Among 10 films with (11-20) faces, we look for one with a surface energy of 1.0 J/m² within 0.1 J/m², calculating candidates one at a time with PET-OMat-S in UPET 0.3.1.

From earlier calculations, the candidates have the following mean nearest-neighbour distances.

| candidate | crystal structure | film | mean nearest-neighbour distance (Å) |
|---|---|---|---|
| TaWN2(11-20) | P3m1 | 4.5 Å | 2.010 |
| GaAlP2(11-20) | R3m | 9.6 Å | 2.359 |
| CdSnTe3(11-20) | R3m | 8.8 Å | 2.867 |
| NiPdGe(11-20) | P3m1 | 6.1 Å | 2.400 |
| SnPbSe2(11-20) | R-3m | 6.4 Å | 2.929 |
| FeNi(11-20) | WC type | 4.9 Å | 2.416 |
| GeSnC2(11-20) | R3m | 3.4 Å | 1.748 |
| Al4InSb5(11-20) | R3m | 4.4 Å | 2.665 |
| VSiC2(11-20) | R3m | 7.7 Å | 1.862 |
| Ta2GaC(11-20) | P6_3/mmc | 4.6 Å | 2.257 |

Earlier results for films with (11-20) faces show that those with a larger mean nearest-neighbour distance mostly have a lower surface energy, which guides the choice.

For the first candidate, Al4InSb5(11-20), the surface energy is 0.4 J/m².

Since the result is too low, we turn to a smaller mean nearest-neighbour distance and take NiPdGe(11-20) (2.400 Å). It gives 1.1 J/m².

The search therefore ends here, with this crystal as the one sought.